**Target band gap among crystals of space group C2/m**

Target: band gap of 1.74 eV (tolerance 0.10 eV). Candidates: 11 crystals of space group C2/m. Method: PBE, ABINIT 10.8.3, one candidate per run.

For each candidate, the formation energy from earlier calculations is listed below.

```
candidate   formation energy (eV/atom)
Li2ScAsS4                      -1.1822
Li2ScSbS4                      -1.2215
ZrHf3O8                        -3.4366
HfNb3O8                        -2.6879
Zr4Nb2N3                       -1.1164
ZrNb7N8                        -1.1064
Li5In3O4                       -1.1445
NaLiCO3                        -1.7170
Ba2TaBiO6                      -2.5217
GaBiO3                         -1.3239
Zr4HfNb2N7                     -1.5315
```

Among crystals of space group C2/m, a higher formation energy has mostly gone with a smaller band gap in earlier results, and the search uses this. Ba2TaBiO6 is calculated first. Result: 2.57 eV. This is too high, so a crystal with a higher formation energy is next: NaLiCO3, with -1.7170 eV/atom. It gives 4.23 eV. NaLiCO3 does not follow the rule of thumb: its result lies further from the target. Formation energy alone does not determine the outcome. Since the value is above the target, ZrNb7N8 is chosen for its higher formation energy (-1.1064 eV/atom). Result: 0.00 eV. Fitting a straight line to the last two points gives a formation energy of about -1.3576 eV/atom. GaBiO3, at -1.3239 eV/atom, is the nearest match left. It yields 1.69 eV. Search complete: this crystal meets 1.74 eV.